The task is to find, among 9 crystals that contain gallium, a crystal with a volume per atom of 25.39 Å³, to within 0.50 Å³. Each candidate is calculated separately with MACE-MPA-0 in MACE 0.3.16.

We start from what is known. The following table lists the mean atomic mass of each candidate.

| candidate | mean atomic mass (u) |
|---|---|
| GaAgHg2Te4 (I-42m) | 136.1 |
| Al4GaSbAs4 (R3m) | 59.9 |
| AlGaIn2P4 (R3m) | 56.3 |
| GaIn2N3 (Cm) | 56.9 |
| GaInAsP (I2_12_12_1) | 72.6 |
| YAlGa2As4 (Pm) | 69.4 |
| GaIn3N4 (Pmm2) | 58.8 |
| Ti2AlGa3O9 (P-3m1) | 31.7 |
| AlGa2SbAs2 (I-4m2) | 73.0 |

Earlier results for crystals that contain gallium show that those with a higher mean atomic mass mostly have a larger volume per atom. We use this to guide the choice.

First in line is GaIn2N3. The calculated volume per atom is 14.55 Å³. We are below the target, so the next crystal should have a higher mean atomic mass. GaInAsP fits, with 72.6 u, and gives 25.08 Å³. That value is near enough to the target, and we stop here with this crystal.